**Selection of a crystal by maximum zone-centre phonon frequency without LO shift from crystals that contain barium**

The aim was to find which of 11 crystals that contain barium had a maximum zone-centre phonon frequency without LO shift of 486 cm⁻¹, within 20 cm⁻¹. The maximum zone-centre phonon frequency without LO shift was calculated with r2SCAN in VASP, one candidate at a time. Values of the volume per atom, taken from earlier calculations, were available for all candidates and are listed below.

```
candidate          volume per atom (Å³)
BaAlGe (P-6m2)                    28.43
BaS2 (Immm)                       30.61
BaHf2PbO6 (Pmm2)                  14.35
Ba6GeO8 (Fm-3m)                   20.17
Ba2TaAlO6 (Fm-3m)                 12.68
BaMg2AsP (P3m1)                   25.99
BaTiO3 (Amm2)                     13.14
Ba2TlPCl2 (P-6m2)                 34.85
BaPb2 (CdI2 type)                 37.99
BaTe2 (I4/mcm)                    39.52
BaZrN2 (R-3m)                     15.93
```

For crystals that contain barium, earlier results showed that the maximum zone-centre phonon frequency without LO shift was mostly lower where the volume per atom was larger. The search made use of this. The search started with BaPb2, for which the result was 106 cm⁻¹. Since the value was below the target, the search moved to a smaller volume per atom with Ba6GeO8, at 20.17 Å³, which gave 469 cm⁻¹. The result matched the target of 486 cm⁻¹ within the tolerance, so this crystal was the one sought.